Goal: one of 9 crystals that contain samarium with a maximum atomic spin moment of 5.499 μB, within 0.010 μB. Candidates are calculated singly with PBEsol in VASP.

For each candidate, the density of states near the Fermi level from earlier calculations is:

```
candidate	DOS within 0.2 eV of the Fermi level (states/eV per atom)
SmBiTe (P4/nmm)	3.280
SmCoPF (P4/nmm)	2.314
RbSmS2 (R-3m)	1.976
CaSm (P4/mmm)	5.206
SmGa3Pt (I-4m2)	2.126
LaSm (R-3m)	4.552
SmCo2Ge2 (I4/mmm)	2.039
SmFeNiSn2 (I-4m2)	2.592
SmMn2AlAs (I4mm)	2.201
```

For crystals that contain samarium, earlier results link a higher density of states near the Fermi level to a larger maximum atomic spin moment in most cases. I pick candidates with this in mind.

The first candidate is CaSm, with a maximum atomic spin moment of 5.695 μB. Too high, so I move to a lower density of states near the Fermi level and pick SmBiTe (3.280 states/eV per atom). The result is 5.365 μB. Below the target. A crystal with a higher density of states near the Fermi level comes next, LaSm with 4.552 states/eV per atom, giving 5.605 μB. No untried candidate has a density of states near the Fermi level in the window from 3.280 states/eV per atom to 4.552 states/eV per atom, which is where the results and the search rule point. I therefore end the search after three runs. The nearest value came from LaSm: 5.605 μB.